**Finding a crystal with a given minimum direct gap among crystals that contain zirconium**

We are looking for a crystal among 9 crystals that contain zirconium whose minimum direct gap is 2.8 eV to within 0.1 eV. The minimum direct gap is calculated for one candidate after another, using PBEsol in VASP 6.6.1. The table below lists the formation energy for each candidate, taken from earlier calculations.

```
candidate      structure  formation energy (eV/atom)
ZrIrAs      half-Heusler                       -0.93
ZrTiO4              Pmma                       -3.32
CaZrHfPbO6         F-43m                       -2.93
ZrHf2O6             Immm                       -3.59
Zr3SiO8             Amm2                       -3.17
Zr2SiSnO8           Amm2                       -2.70
Ca3ZrTi2O9        P4/mmm                       -3.19
ZrHfO4            I4_1md                       -3.59
Ba3SrZr2O8          Amm2                       -3.22
```

Earlier results for crystals that contain zirconium show that those with a higher formation energy mostly have a smaller minimum direct gap. We used this to guide our choice of candidates. The calculation for ZrHfO4, the first candidate, gives 3.8 eV. Since we are above the target, we look for a higher formation energy. For CaZrHfPbO6 it is -2.93 eV/atom, and the result is 3.1 eV. From a linear estimate based on the last two results, a formation energy of about -2.65 eV/atom should reach the target. The best match left is Zr2SiSnO8, at -2.70 eV/atom, which gives 1.8 eV. At this point the search comes to an end. The rule and the results so far call for a formation energy between -2.93 eV/atom and -2.70 eV/atom, but every candidate still untried lies outside that range. The closest value obtained was 3.1 eV, for CaZrHfPbO6.